The question is which of 13 crystals that contain indium has a transverse speed of sound of 2.3 km/s, within 0.1 km/s. The transverse speed of sound is calculated with PBEsol in ABINIT, one candidate after the other. The following table gives the known mean nearest-neighbour distance of the candidates. All values are from earlier calculations.

\begin{tabular}{lr}
\hline
candidate & mean nearest-neighbour distance (Å) \\
\hline
ZnIn2 (fluorite) & 2.82 \\
YScInN3 (I4mm) & 2.25 \\
In2Pd (antifluorite) & 2.75 \\
ScInN2 (R-3m) & 2.26 \\
Al3InSb3As (R3m) & 2.59 \\
InBSbP (R3m) & 2.19 \\
Ga3InSb4 (P-4m2) & 2.68 \\
Ga2InN3 (I-4m2) & 1.99 \\
InBN2 (P-4m2) & 1.78 \\
CuInS2 (P-4m2) & 2.33 \\
ScAlIn2N4 (R-3m) & 2.20 \\
LiIn (CsCl type) & 2.90 \\
CaIn (CsCl type) & 3.29 \\
\hline
\end{tabular}

Among crystals that contain indium, a larger mean nearest-neighbour distance mostly goes with a lower transverse speed of sound. Earlier results show this, and the search uses it.

First candidate: ScInN2. Result: 4.1 km/s. The result is above the target. Next is LiIn, whose mean nearest-neighbour distance is larger, at 2.90 Å. It gives 2.0 km/s. The last two results give a linear estimate: a mean nearest-neighbour distance of about 2.81 Å. Of the candidates left, ZnIn2 is closest, at 2.82 Å. It gives 1.4 km/s. The result for ZnIn2 moved away from the target, against the rule of thumb. So mean nearest-neighbour distance is not all that counts. The search goes on. Since the result falls short, the next pick has a smaller mean nearest-neighbour distance: CuInS2 at 2.33 Å, yielding 2.3 km/s. This is the crystal the search looked for.